We look for the pressure at which the lattice parameter a of Ba2ZrTiO6 (Fm-3m) equals 8.1586 Å, allowing a tolerance of 0.0070 Å. The answer comes from calculations with r2SCAN in VASP. Calculations are available only at the following settings: 0, 2.5, 5, 7.5 and 10 GPa.

We begin at 0 GPa, where the calculation gives 8.1952 Å. The value so far is too high. Since pressure usually shortens the lattice parameters, the next setting to try is 5 GPa, which gives 8.1209 Å. A straight line through the last two runs reaches the target at about 2.5 GPa. The nearest available setting is 2.5 GPa, which gives 8.1569 Å. The value is within the tolerance, which completes the search after three runs.